Target: a Fermi velocity of 9.100 ×10⁵ m/s for LiMgIn2 (F-43m), within 0.020 ×10⁵ m/s. Variable: pressure. Method: PBEsol in VASP. Only the settings 0, 1.5, 3 and 6 GPa are accessible to the calculations.

The search starts at 1.5 GPa, which gives 9.213 ×10⁵ m/s.

The result exceeds the target, and one run gives no direction. The second run, at 3 GPa, yields 9.109 ×10⁵ m/s.

This meets the target of 9.100 ×10⁵ m/s within the tolerance, and the search is complete after two runs.